We want to know at what strain along [100] under uniaxial stress the transverse strain of KHg2 (Imma) comes to 1.1 %, give or take 0.1 %. To find out, we run PBE in VASP 6.6.1. The available settings are -2.4, -1.2, +1.2 and +2.4 %. Nothing in between can be computed.

The first setting is +1.2 %, which gives −0.4 %. We know that a crystal that is stretched in one direction usually shrinks across it. With the current value too low, that points towards −1.2 %, and the run there gives 0.5 %. From the last two runs, a linear estimate puts the target at roughly −2.8 %. We run at −2.4 %, as close as we can get, and obtain 1.1 %. This is within the tolerance of the target, so the search stops here.

The following table gives each run mentioned so far, in the order in which it was made.

| strain (%) | transverse strain (%) |
|---|---|
| 1.2 | −0.4 |
| −1.2 | 0.5 |
| −2.4 | 1.1 |